# Reaching a target volume per atom in SnBi2Te4 (I-4m2) through the strain along [001] under uniaxial stress

To find the strain along [001] under uniaxial stress at which SnBi2Te4 (I-4m2) has a volume per atom of 35.74 Å³ (within 0.03 Å³), I ran PBE calculations in GPAW. The set of possible settings is fixed: -1, -0.5, 0, +0.5 and +1 %.

The first run, at +1 %, gives 36.24 Å³. So far the value is too high. The next setting follows from the fact that stretching a crystal usually gives it more volume, which points to +0.5 %. Its result is 36.07 Å³. Drawing a straight line through the last two results gives roughly -0.47 %. The next run is at -0.5 %, the nearest available setting, and gives 35.74 Å³. That result is within the tolerance of the target, which ends the search.

The runs from the description above, listed in the order they were done:

| strain (%) | volume per atom (Å³) |
|---|---|
| 1 | 36.24 |
| 0.5 | 36.07 |
| -0.5 | 35.74 |